Among 9 crystals of two elements, we want one whose density comes to 8.3 g/cm³, within 0.2 g/cm³. The calculations use CHGNet 0.3.0 in the chgnet package, one candidate at a time.

Here is the mean atomic mass of each candidate, which is already known:

| candidate | mean atomic mass (u) |
|---|---|
| FeF2 (rutile) | 31.3 |
| NaS (P6_3/mmc) | 27.5 |
| ZnSe (P6_3mc) | 72.2 |
| Si3N4 (Fd-3m) | 20.0 |
| Ni3Sb (Cu3Au type) | 74.5 |
| Fe3Ge (P6_3/mmc) | 60.0 |
| NbAl (I4_1/amd) | 59.9 |
| TlF (zinc blende) | 111.7 |
| Si7Ge9 (Pm) | 53.1 |

To choose well, we use what earlier results show for crystals of two elements, namely that a higher mean atomic mass mostly comes with a higher density.

The first candidate is FeF2, which gives 4.1 g/cm³.

That is too low, so next we try a crystal with a higher mean atomic mass: Ni3Sb, whose mean atomic mass is 74.5 u. It gives 9.6 g/cm³.

A straight line through the last two results puts the target at a mean atomic mass of about 64.3 u. Of the crystals left, Fe3Ge comes nearest, with 60.0 u, and it gives 8.4 g/cm³.

We have found our crystal, so the search is finished.